### A crystal with a chosen mean nearest-neighbour distance among crystals of four elements

I ask which of 8 crystals of four elements has a mean nearest-neighbour distance of 2.5266 Å, within 0.0200 Å, and calculate the mean nearest-neighbour distance for one candidate at a time with PET-OMat-S in UPET. Each candidate's mean atomic mass is given below. These values are known before the search starts.

\begin{tabular}{lrr}
\hline
candidate & structure & mean atomic mass (u) \\
\hline
CrCd2FePt2 & R3m & 120.47 \\
HfTiV2O8 & P2 & 38.02 \\
Hg6Te2SeS3 & P3m1 & 136.16 \\
TiTaW5Mo & R3m & 155.50 \\
ZrTiSiGe & Pm & 59.95 \\
ZnBe2CdTe4 & Cm & 88.28 \\
ScTlAg2S4 & I-4 & 74.16 \\
Al2W3MoN6 & Cm & 65.46 \\
\hline
\end{tabular}

The choice is guided by a trend seen earlier for crystals of four elements. Where the mean atomic mass is higher, the mean nearest-neighbour distance is mostly larger as well.

For Hg6Te2SeS3, the first candidate, the result is 2.6565 Å. That is too high, so I turn to a crystal with a lower mean atomic mass: ZnBe2CdTe4, whose mean atomic mass is 88.28 u. It gives 2.5339 Å. This crystal meets the target of 2.5266 Å, so the search ends here.